### Pressure needed for a given Fermi velocity in TaGeSnC (Pmm2)

Calculations with PBE, run in VASP 6.6.1, were used to find the pressure that brings the Fermi velocity of TaGeSnC (Pmm2) to 5.428 ×10⁵ m/s, allowing a deviation of 0.030 ×10⁵ m/s. Calculations for this entry are available only at 0, 5, 10, 15 and 20 GPa.

Starting at 0 GPa, the calculation gives 4.641 ×10⁵ m/s. The opening run sat at the end of the available range and fell short of the target. Only one direction is left to try, so 5 GPa follows, with a result of 4.786 ×10⁵ m/s. The direction is right but the distance too short. At 10 GPa, further along, the value comes out at 4.937 ×10⁵ m/s. Since the target has not yet been reached, the search continues in the same direction to 15 GPa, where the result is 5.413 ×10⁵ m/s. This result lies within the tolerance, and the search ends.